## The electron affinity across films with (11-20) faces that contain phosphorus and the crystal closest to a target

We search 10 films with (11-20) faces that contain phosphorus for an electron affinity of 3.772 eV, within 0.040 eV, calculating one candidate after another with PBE in CP2K. Structure relaxation was done first, with PBEsol, and the values here build on those structures. For each candidate, the band gap is already known from earlier calculations, as listed here.

| candidate | crystal structure | film | band gap (eV) |
|---|---|---|---|
| ScAl2P3(11-20) | P-6m2 | 3.6 Å | 0.54 |
| In3AsP2(11-20) | P3m1 | 4.2 Å | 1.73 |
| GaInSbP(11-20) | R3m | 6.4 Å | 0.28 |
| Ga5Sb2As2P(11-20) | R3m | 8.2 Å | 0.80 |
| GaAlP2(11-20) | R3m | 3.9 Å | 2.07 |
| Al3As2P(11-20) | P3m1 | 9.9 Å | 0.84 |
| Al2InAsP2(11-20) | P3m1 | 4.0 Å | 2.08 |
| Al2PN(11-20) | R3m | 6.9 Å | 1.37 |
| In3AsPN(11-20) | P3m1 | 8.0 Å | 0.68 |
| ScAlP2(11-20) | P3m1 | 8.0 Å | 1.41 |

In earlier results for films with (11-20) faces that contain phosphorus, the electron affinity was mostly smaller where the band gap was larger. This tells us which candidate to try next.

1. The first candidate is In3AsP2(11-20), and its electron affinity comes out as 3.642 eV.
2. Too low. We move to a smaller band gap and take ScAlP2(11-20), with 1.41 eV, which gives 3.752 eV.

The search stops with this crystal, since it is the one we were looking for.